## Finding a crystal with a chosen shear modulus among crystals of space group R3m

The question here is which of 8 crystals of space group R3m has a shear modulus of 21.6 GPa, within 0.7 GPa. The shear modulus is calculated one candidate at a time with rVV10 in VASP 6.6.1. For each candidate, the volume per atom is already known from previous calculations. The values are:

| candidate | volume per atom (Å³) |
|---|---|
| WS2 | 18.58 |
| BN | 9.02 |
| MoTe2 | 26.78 |
| MoSe2 | 21.37 |
| GeTe | 29.43 |
| Ge4SeS3 | 22.68 |
| Ge4Se3S | 24.07 |
| WTe2 | 26.96 |

Since earlier results for crystals of space group R3m show that a larger volume per atom mostly goes with a lower shear modulus, the volume per atom serves as a guide in this search.

1. We start with BN, which gives 94.1 GPa.
2. To bring the value down, we go to a larger volume per atom. The candidate WTe2, at 26.96 Å³, gives 25.1 GPa.
3. The result lies above the target. We therefore move to a larger volume per atom and calculate GeTe (29.43 Å³), which yields 21.3 GPa.

Since this is within the tolerance of the target, no further crystals need to be examined.